**Exercise: the biaxial strain in the (100) plane that gives Cs2PNO6 (Pm) a chosen in-plane stress**

Find the biaxial strain in the (100) plane at which Cs2PNO6 (Pm) has an in-plane stress of -0.24 GPa, within 0.02 GPa. The runs use PBEsol in GPAW 26.7.0. Runs are possible only at -2, -1, +1 and +2 %.

We begin at -1 % and obtain -0.11 GPa. With the value too high and given that more stretching needs more tensile stress, the search moves to -2 %. Result: -0.23 GPa. Close enough to -0.24 GPa, within the tolerance. Done.